The task for Pd2B (Pnnm) is to find the share of Pd replaced by Ni that brings its volume per atom to 12.210 Å³, within 0.070 Å³, using PBEsol calculations in VASP 6.6.1. Available settings for the runs: 0, 12.5, 62.5, 75 and 100 %, and no others.

A first run is made at 100 % and gives 9.245 Å³. Since the opening run already used the extreme setting and fell short, the search can only move one way from here. Running 75 % next: 9.945 Å³. Going further in the same direction, to 62.5 %, gives 10.329 Å³, since the last step did not go far enough. A straight line through the last two runs reaches the target near 1 %. The nearest available setting is 0 %, which gives 12.421 Å³. Between 0 % and 62.5 % the value must cross the target. A run at 12.5 %, in that interval, gives 12.080 Å³. Between the neighbouring settings 0 % and 12.5 % the result passes 12.210 Å³, but neither run lands within tolerance. Best available is 12.5 % (12.080 Å³). Interpolating linearly gives about 8 %.

The table below collects every run so far, in order of execution.

| share replaced (%) | volume per atom (Å³) |
|---|---|
| 100 | 9.245 |
| 75 | 9.945 |
| 62.5 | 10.329 |
| 0 | 12.421 |
| 12.5 | 12.080 |